**Tuning the minimum direct gap of MgBe2N2 (P-3m1) through the strain along [0001] under uniaxial stress**

To find the strain along [0001] under uniaxial stress at which MgBe2N2 (P-3m1) attains a minimum direct gap of 5.133 eV, within 0.020 eV, we performed a series of PBEsol calculations with VASP 6.6.1. Since runs are possible only at -1, -0.5, 0, +0.5 and +1 %, the answer is restricted to these values.

Starting at +1 %, we obtain 4.845 eV. With the first run at the edge of the range giving too low a value, the search could continue in one direction only, and the run at 0 % then gave 5.045 eV. From a linear estimate through the previous two runs, the target should lie at about -0.44 %. The closest setting that can be used is -0.5 %, and it gives 5.140 eV. This value lies within the tolerance, so the search was complete after three runs.

The following table reports each of these runs in turn, following the order in which they were performed.

| strain (%) | minimum direct gap (eV) |
|---|---|
| 1 | 4.845 |
| 0 | 5.045 |
| -0.5 | 5.140 |